**A target elastic constant C11 among crystals of space group R-3 that contain oxygen**

Which of 8 crystals of space group R-3 that contain oxygen has an elastic constant C11 of 268.3 GPa, within 7.0 GPa? We calculate the elastic constant C11 for one candidate at a time with r2SCAN in the unnamed plane-wave code.

The table below gives the mean nearest-neighbour distance for each candidate, as obtained in earlier calculations.

| candidate | mean nearest-neighbour distance (Å) |
|---|---|
| ZnSnO3 | 2.03 |
| La2MnNiO6 | 2.02 |
| MgGeO3 | 1.89 |
| Ca2ScBiO6 | 2.13 |
| MgSiO3 | 1.81 |
| ZnGeO3 | 1.90 |
| ScAl3O6 | 1.88 |
| MgSnO3 | 2.04 |

Among crystals of space group R-3 that contain oxygen, a larger mean nearest-neighbour distance has mostly gone together with a lower elastic constant C11 in earlier results. This helps us decide which candidate to try. The first candidate is La2MnNiO6, and its elastic constant C11 comes out as 278.6 GPa. Too high, so we move to a larger mean nearest-neighbour distance and try ZnSnO3 (2.03 Å). Its result is 311.0 GPa. ZnSnO3 takes us further from the target, which the rule of thumb does not predict. The mean nearest-neighbour distance alone does not decide the outcome, so the search goes on. To bring the result down, we choose Ca2ScBiO6, whose mean nearest-neighbour distance is larger at 2.13 Å. The calculation gives 266.8 GPa. This crystal meets the target of 268.3 GPa within the tolerance, which ends the search after three runs.